Among 10 germanium-doped crystals, a crystal with a substitution energy of -1.073 eV, within 0.040 eV, is sought. Each candidate is calculated in turn with SevenNet-0 using SevenNet. For each candidate, the distance to the site's neighbours from previous calculations is given in the table below.

\begin{tabular}{lrrr}
\hline
candidate & crystal structure & defect & mean distance to neighbours (Å) \\
\hline
Al2PbO4 & Ama2 & Ge-doped, cell of 42 atoms & 1.77 \\
In2SnTe & I-42d & Ge-doped, cell of 32 atoms & 2.67 \\
TiAl2 & I4\_1/amd & Ge-doped, cell of 24 atoms & 2.85 \\
NiSi2 & fluorite & Ge-doped, cell of 24 atoms & 2.39 \\
HfCoNiSi2 & C2/m & Ge-doped, cell of 30 atoms & 2.33 \\
Ta2NbAl12W & Pmmm & Ge-doped, cell of 32 atoms & 2.80 \\
AlInO3 & R3c & Ge-doped, cell of 40 atoms & 1.98 \\
Ga2InAs3 & Imm2 & Ge-doped, cell of 30 atoms & 2.51 \\
Sc2Al & P6\_3/mmc & Ge-doped, cell of 36 atoms & 3.10 \\
Al4CuRu & R-3m & Ge-doped, cell of 24 atoms & 2.52 \\
\hline
\end{tabular}

The choice of candidates follows a trend seen in earlier results for germanium-doped crystals, where a larger distance to the site's neighbours mostly goes with a lower substitution energy.

First, Ge-doped HfCoNiSi2 is calculated. Its substitution energy is 0.738 eV. The result is too high. The next candidate, Ge-doped TiAl2, has a larger distance to the site's neighbours (2.85 Å) and gives -0.250 eV. The value lies above the target, so Ge-doped Sc2Al, whose distance to the site's neighbours is larger at 3.10 Å, is calculated next. It gives -1.046 eV. The search ends here, since this crystal meets the target within the tolerance.